### Determination of the pressure that yields a prescribed lattice parameter a in TiN (rock salt)

For TiN (rock salt), the pressure giving a lattice parameter a of 4.189 Å within 0.003 Å is searched for, using PET-OMAD-S as implemented in UPET. The settings considered here are restricted to 0, 3, 6 and 12 GPa.

The first run, at 0 GPa, yields 4.203 Å.

It is known that pressure usually shortens the lattice parameters. With the current value too high, the calculation was therefore repeated at 3 GPa, which yielded 4.188 Å. The target is thus reached within the tolerance, and the search was completed after two runs.